We look for the biaxial strain in the (001) plane that brings the band gap of SiC (zinc blende) to 1.27 eV within 0.02 eV, using PBE+D3 in GPAW. Only -3, -2, -1 and 0 % are available as settings for the runs.

A first run at 0 % returns 1.36 eV. We start at the end of the available settings, and the value comes out too high. The remaining settings all lie on one side, so we take −2 % next and find 1.16 eV. A straight line through the last two runs reaches the target at about −0.9 %. The nearest available setting, −1 %, gives 1.26 eV. This matches the target 1.27 eV within the tolerance, so no further run is needed. The search uses three runs.